## Determination of the strain along [010] under uniaxial stress that yields a prescribed density in TaWTe2S2 (Cm)

For TaWTe2S2 (Cm), the strain along [010] under uniaxial stress giving a density of 8.514 g/cm³ within 0.010 g/cm³ is searched for, using rev-vdW-DF2 as implemented in VASP 6.6.1. The settings considered here are restricted to 0, +1, +2 and +3 %.

An initial run is made at 0 % and results in 8.649 g/cm³. It is known that stretching a crystal usually lowers its density. With the current value too high, the calculation was therefore repeated at +1 %, which yielded 8.594 g/cm³. A straight line through the last two runs reaches the target at about +2.5 %. The nearest available setting, +2 %, gives 8.543 g/cm³. From a straight line through the two most recent results, the target is expected at about +2.6 %. The run is made at +3 %, the nearest available setting, and gives 8.493 g/cm³. The search therefore ends without a suitable setting. Although 8.514 g/cm³ is bracketed by the results for +2 % and +3 %, neither is close enough. +3 % comes nearest, giving 8.493 g/cm³. By linear interpolation, the target would be reached at about +2.6 %.

A complete list of the runs, arranged chronologically, is given in the following table.

| strain (%) | density (g/cm³) |
|---|---|
| 0 | 8.649 |
| 1 | 8.594 |
| 2 | 8.543 |
| 3 | 8.493 |